**Minimum direct gap of SrS (rock salt) as a function of thickness of a film with (110) faces**

The aim is to find the thickness of a film with (110) faces at which the minimum direct gap of SrS (rock salt) reaches 2.75 eV, within 0.03 eV. This is determined with r2SCAN calculations in VASP. Runs are available at 4.2, 8.5, 12.7 and 16.9 Å and at no intermediate or further settings.

The run at 4.2 Å is the first and gives 3.20 eV.

With the first run at the edge of the range giving too high a value, the search could only move in one direction. 8.5 Å was therefore used next and gave 2.75 eV.

The target is reached at 8.5 Å, where the value is 2.75 eV.